The candidates are 14 crystals that contain potassium. The goal is a band gap of 2.35 eV, within 0.10 eV. We calculate the band gap of one candidate after another, with PBE in GPAW 26.7.0.

We already have the formation energy of each candidate from earlier calculations. They are listed below.

```
candidate             formation energy (eV/atom)
K2WCl2F4 (P4/mmm)                        -1.7693
KAuTe5 (Ibam)                            -0.2620
K2NaCrF6 (Fm-3m)                         -2.8279
KZr2BiO6 (Amm2)                          -2.6152
Rb2K2SeS4 (Cmm2)                         -0.6877
KYS2 (R-3m)                              -1.9292
KAgGeS3 (P2_1)                           -0.5843
KNbO3 (P4mm)                             -2.5464
KNa2SbI6 (P4/m)                          -0.9221
K2TlAuI6 (P4/mmm)                        -0.7941
KNaCl2 (R-3m)                            -1.9097
Cs3KAg2As2 (Pm)                          -0.3690
KInPt (half-Heusler)                     -0.0145
CsKSnCl6 (F-43m)                         -1.5396
```

For crystals that contain potassium, those with a higher formation energy mostly have a smaller band gap. This guides the choice.

The calculation for K2WCl2F4 comes first. It gives a band gap of 0.00 eV.

This is too low, so we need a lower formation energy. K2NaCrF6 has -2.8279 eV/atom. Its result is 2.34 eV.

So this is the crystal we wanted. It meets 2.35 eV.